At what biaxial strain in the (001) plane does the density of Ag3Sn (Pmmn) reach 9.532 g/cm³, to within 0.020 g/cm³? We answer this with calculations using HSE06 in the unnamed plane-wave code. Calculations can only be run at the following settings: -2, -1, 0, +1 and +2 %.

We start at 0 %, which gives 9.631 g/cm³. Our value is too high. It is known that stretching a crystal usually lowers its density, so the search continues with +2 %. This gives 9.457 g/cm³.

From a straight line through the two most recent points, the target lies near +1.1 %. At +1 %, the nearest available setting, the result is 9.543 g/cm³. That is within the tolerance, so the search finishes after three runs.